# Finding the pressure at which LaGa2BiO6 (P4/mmm) reaches a target lattice parameter c

Calculations with PBE in VASP 6.6.1 were used to determine the pressure at which LaGa2BiO6 (P4/mmm) attains a lattice parameter c of 7.72 Å, within 0.01 Å. Only the settings 0, 2.5, 5 and 10 GPa are accessible in the present set of runs.

At 10 GPa, the initial calculation yields 7.68 Å. At this stage the result was too low. It is known that pressure usually shortens the lattice parameters, so 2.5 GPa was chosen next, giving 7.77 Å.

Linear estimation from the last two results places the target near 6.7 GPa, so we ran 5 GPa, which yields 7.74 Å. The search ended without a match. Although the target of 7.72 Å falls between the results for 5 GPa and 10 GPa, which are adjacent settings, both lie outside the tolerance. Of the two, 5 GPa comes closest (7.74 Å). A straight line between them reaches the target at roughly 6.7 GPa.